The search covers 16 crystals that contain tin. The goal is a mean nearest-neighbour distance of 3.12 Å, within 0.05 Å. Each candidate is calculated in turn with PBEsol in VASP 6.6.1. Known beforehand is the mean atomic mass of every candidate:

| candidate | mean atomic mass (u) |
|---|---|
| Zn3Sn2O5 (R3m) | 51 |
| Si3GeSnPb3 (Cm) | 112 |
| HfSn3O6 (P4/mmm) | 63 |
| Si7Sn (Cmm2) | 39 |
| YCdSn2 (Amm2) | 110 |
| YPt2SnP (P4/nmm) | 126 |
| RbSn3 (P6_3/mmc) | 110 |
| In2NiSn (P3m1) | 102 |
| TaPt2SnTe8 (P2/m) | 143 |
| Si5Ge2SnC2 (R3m) | 43 |
| NaLaSn2S6 (P4/mmm) | 59 |
| Tl2SnPbI6 (P4/mmm) | 150 |
| Nb2SnPb3O9 (Pm) | 71 |
| GaAgSn2O6 (R3) | 51 |
| SnPb2Te2Se (P-3m1) | 145 |
| SiGeSn6 (P-4m2) | 102 |

Earlier results on crystals that contain tin give a trend. Where the mean atomic mass is higher, the mean nearest-neighbour distance is mostly larger. The choice of candidate follows it.

The first calculation, for Nb2SnPb3O9, gives 2.06 Å. This is below the target. A candidate with a higher mean atomic mass is needed, and SnPb2Te2Se (145 u) is chosen. It gives 3.10 Å. This crystal meets the target of 3.12 Å. The search stops here.